Screening crystals that contain sulfur by effective hole mass

Which of 8 crystals that contain sulfur has an effective hole mass of 0.371 mₑ, within 0.020 mₑ? The effective hole mass is calculated for one candidate at a time with PBEsol+D3(BJ) in SIESTA. The structures used here are not relaxed with the same method. They were relaxed earlier with r2SCAN+D3(BJ). Each candidate's band gap is known from earlier calculations. The values are:

```
candidate            band gap (eV)
Al4TeSe2S (P3m1)               0.7
Ga4TeSe2S (P3m1)               0.5
Ga4SeS3 (Cm)                   1.4
GaInS3 (Cmc2_1)                1.7
GaIn3Se2S2 (R3m)               0.5
In4Se3S (Pm)                   0.4
Ga7InSe7S (P3m1)               0.9
Hg3AsSe3SI (P6_3mc)            1.4
```

To decide which candidate to try, we use what is known about crystals that contain sulfur. Earlier results show that those with a larger band gap mostly have a larger effective hole mass.

Starting with GaInS3, we obtain 0.775 mₑ.

The result is above the target. The next choice is a crystal with a smaller band gap: Ga4SeS3, at 1.4 eV. It gives 0.372 mₑ.

No further crystals need to be checked, because this result is within the tolerance. This crystal is the one that was looked for.